## A wanted effective hole mass among crystals that contain lithium: work so far

This search covers 12 crystals that contain lithium. The target is an effective hole mass of 0.36 mₑ, with a tolerance of 0.06 mₑ, and I calculate the candidates singly with PBEsol in FLEUR MaX-R8.1.

I start from earlier calculations, which give the band gap for every candidate:

| candidate | structure | band gap (eV) |
|---|---|---|
| LiNbO2 | P6_3/mmc | 1.7 |
| NaLi3Br4 | Pm-3m | 4.6 |
| LiNbO3 | R-3 | 4.0 |
| Li4HCl3 | Pm-3m | 4.7 |
| LiRePb2O6 | Fm-3m | 1.2 |
| LiO | P6_3/mmc | 2.1 |
| LiInSe2 | P-4m2 | 1.2 |
| Li2Se | antifluorite | 2.8 |
| LiTaO2 | P6_3/mmc | 1.9 |
| NaLiS | P6_3/mmc | 3.0 |
| BaLiH3 | cubic perovskite | 2.2 |
| CaLiH3 | cubic perovskite | 1.1 |

Earlier results for crystals that contain lithium indicate that the effective hole mass tends to be larger when the band gap is larger, so I chose candidates with this in mind. First I calculated Li2Se, and the effective hole mass is 0.56 mₑ. Since the result is too high, I moved to BaLiH3, whose band gap is smaller at 2.2 eV. The result is 0.33 mₑ. I therefore ended the search here, since this is the crystal I set out to find.